# Search among crystals of space group P-4m2 for a given formation energy

I want to find which of the 11 crystals of space group P-4m2 reaches a formation energy of -3.37 eV/atom, within 0.10 eV/atom. To answer this I calculate one candidate at a time with PBE in Quantum ESPRESSO 7.5. For each candidate, the volume per atom is known from earlier calculations:

```
candidate  volume per atom (Å³)
TiAlAs2                   24.30
TiAlSb2                   31.03
ZnCdTe2                   32.78
ZrTi3O8                   12.39
SiGe3                     22.84
AlInP2                    23.47
ScNbO4                    10.84
ZrHfO4                    11.44
GaInAs2                   26.58
RbScCuN2                  18.99
TiAlP2                    21.54
```

Among crystals of space group P-4m2, a larger volume per atom has mostly gone with a higher formation energy in earlier results, so I chose the next candidate on that basis.

Starting with SiGe3, I obtain a formation energy of 0.02 eV/atom. That is too high, so the next candidate should have a smaller volume per atom. I chose ZrHfO4, whose volume per atom is 11.44 Å³. It gives -3.43 eV/atom. That matches the target of -3.37 eV/atom, and the search ends after two runs.